15 crystals that contain fluorine are candidates. Target density: 5.306 g/cm³, within 0.100 g/cm³. Each is calculated in turn with RPBE in SIESTA.

Each candidate with its known mean atomic mass:

```
candidate            structure  mean atomic mass (u)
Rb2CdHgF6                Fm-3m                  59.8
Li2BiAsF12                 P-1                  32.9
HfMoO4F2                  Pmmm                  47.1
CoF2                    rutile                  32.3
CsLaNF                     R3m                  76.2
ZrWO4F2                   Pmmm                  47.1
NaCaF3        cubic perovskite                  24.0
ZrNiF6                   Fm-3m                  33.0
KCaF3         cubic perovskite                  27.2
Sr2Ti2Sb2OF2            I4/mmm                  63.2
NiF2                    rutile                  32.2
ZrCoF6                   Fm-3m                  33.0
VF2                     rutile                  29.6
ZrMoO4F2                  Pmmm                  36.1
Cs6TeSF2                 Fm-3m                  99.5
```

The choice is guided by earlier results for crystals that contain fluorine: where the mean atomic mass is higher, the density is mostly higher.

The first candidate, Li2BiAsF12, gives 4.001 g/cm³. The value lies below the target, and a candidate with a higher mean atomic mass is taken: Sr2Ti2Sb2OF2 (63.2 u), which gives 5.010 g/cm³. By a straight line through the last two points, the target lies near 72.1 u in mean atomic mass. CsLaNF (76.2 u) is nearest and gives 5.236 g/cm³. This crystal lies within tolerance of the target, and the search is complete.